# Finding the pressure that gives CdSiSbN (P3m1) the wanted volume per atom

At which pressure does the volume per atom of CdSiSbN (P3m1) reach 20.80 Å³, within 0.02 Å³? We answer this with calculations using r2SCAN in VASP. One practical point before we go on: calculations can be done only at 0, 0.5, 1 and 1.5 GPa.

For a start, we try 0 GPa, which gives 21.23 Å³. The value so far is too high. Since pressure lowers the volume per atom, the next run uses 1 GPa, and it gives 20.94 Å³. A linear estimate based on the last two runs points to about 1.48 GPa. At 1.5 GPa, the nearest available setting, the result is 20.80 Å³. This result is within the tolerance, and we are done after three runs.